**The share of S replaced by Te required for a prescribed lattice parameter b in W2MoSe2S4 (single layer)**

Using VASP at the PBEsol level, I search for the share of S replaced by Te that brings the lattice parameter b of W2MoSe2S4 (single layer) to 17.755 Å, with a tolerance of 0.060 Å. I could only run calculations at 0, 25, 50, 75 and 100 %, so the answer is restricted to these settings.

I start at 0 % and obtain 16.540 Å. I began at an extreme of the setting range and obtained a value below the target. That left settings on one side only, and I continued with 25 %, which yielded 16.775 Å. The last step helped but did not go far enough. A run further on, at 75 %, yields 17.381 Å. I continue in the same direction to 100 %, as the previous step was too short. It gives 17.744 Å. The result agrees with 17.755 Å within the tolerance, which concluded the search. In total I made four runs.

All calculations described above appear in the following table, in the order they were made.

| share replaced (%) | b (Å) |
|---|---|
| 0 | 16.540 |
| 25 | 16.775 |
| 75 | 17.381 |
| 100 | 17.744 |